The share of Mo replaced by Ta is sought at which Pt3IrMo4 (Pmm2) has a lattice parameter a of 2.7169 Å, with a tolerance of 0.0010 Å. Calculations with LDA in VASP decide the question. Only the settings 0, 6.25, 12.5 and 25 % can be computed.

The search begins at 12.5 %, where the value obtained is 2.7249 Å. The value is above the target. To find which way the setting must move, a second run is made at 25 %, which gives 2.7367 Å.

The linear estimate based on the last two runs is 4.0 %. At 6.25 %, the nearest setting available, the result is 2.7198 Å. The change was in the correct direction but too small. Continuing to 0 % gives 2.7168 Å. The tolerance is met, and no further runs are needed. The search took four runs.